Among 11 crystals of space group I-4m2, I look for an elastic constant C44 of 22.2 GPa within 2.0 GPa. Each candidate is calculated in turn with PET-OMAD-S in UPET.

The mean nearest-neighbour distance of each candidate is known from earlier calculations and is listed in the table below.

```
candidate   mean nearest-neighbour distance (Å)
Cd3Te2S                                  2.6825
TiTa2NbC4                                2.1921
Mg2CdS3                                  2.4587
Ga2InP3                                  2.3950
AlGa4P5                                  2.3569
ZnHg2Te3                                 2.7334
ScSnSe2I                                 2.7330
AlIn2SbAs2                               2.5972
Zn4BeTe5                                 2.5770
Ga3SbP2                                  2.4192
Ga3SbAs2                                 2.4982
```

For crystals of space group I-4m2, earlier results indicate that the elastic constant C44 is mostly lower where the mean nearest-neighbour distance is larger. This guides my choice.

I begin with TiTa2NbC4 and find an elastic constant C44 of 118.8 GPa. The value lies above the target, so I select ZnHg2Te3, with a larger mean nearest-neighbour distance of 2.7334 Å. I find 21.8 GPa. I therefore take this crystal as the one I was looking for, since its result meets the target within the tolerance. In total I made two runs.